The question addressed is which biaxial strain in the (0001) plane brings the in-plane stress of CaLiAlF6 (P-31c) to 1.23 GPa, within 0.20 GPa. Answers are obtained from PBEsol calculations carried out in VASP 6.6.1. Calculations are available only at the following settings: -1.5, -0.75, +0.75 and +1.5 %.

The initial setting is −0.75 %. This gives −0.86 GPa. The result up to this point is too low. Given that more stretching needs more tensile stress, the setting +0.75 % is examined next. It gives 0.82 GPa. The previous step went the right way without going far enough. A run at +1.5 %, beyond it, yields 1.59 GPa. The adjacent settings +0.75 % and +1.5 % enclose the target of 1.23 GPa between their results, and no further setting lies between them. Neither result is within the tolerance. The closest result is that of +1.5 %, 1.59 GPa, and a straight line between the two reaches the target near +1.15 %.